# Finding a crystal with a given minimum direct gap among crystals that contain selenium

The target is a minimum direct gap of 2.267 eV, with a tolerance of 0.100 eV, and the candidates are 11 crystals that contain selenium. Their minimum direct gap is calculated one by one with rSCAN in GPAW. The known values of the mean atomic mass for the candidates are collected in the following table.

| candidate | mean atomic mass (u) |
|---|---|
| RbLiSe (P4/nmm) | 57.1 |
| BaSe (rock salt) | 108.2 |
| CdSe (zinc blende) | 95.7 |
| CdPbSe2 (P3m1) | 119.4 |
| MgSe (wurtzite) | 51.6 |
| HgCdSe2 (P-4m2) | 117.7 |
| Ag2Se (Pn-3m) | 98.2 |
| Zn2SeS (P3m1) | 60.4 |
| PbSe (rock salt) | 143.1 |
| CdSe (NiAs type) | 95.7 |
| Be2SeS (P-4m2) | 32.3 |

Among crystals that contain selenium, earlier results show that those with a higher mean atomic mass mostly have a smaller minimum direct gap. This trend guided the choice of candidates.

The search begins with Zn2SeS, for which the calculation gives 2.099 eV.

With the result too low, MgSe is chosen next for its lower mean atomic mass of 51.6 u. It gives 3.304 eV.

The last two results define a straight line that reaches the target at a mean atomic mass of about 59.2 u. Of the candidates not yet calculated, RbLiSe (57.1 u) is closest, and its result is 2.959 eV.

At this point the search comes to an end without a match. Taken together, the results so far and the rule that guided the search place the wanted crystal at a mean atomic mass between 57.1 u and 60.4 u, yet none of the candidates not yet tried falls in that interval. The closest result was that of Zn2SeS, at 2.099 eV.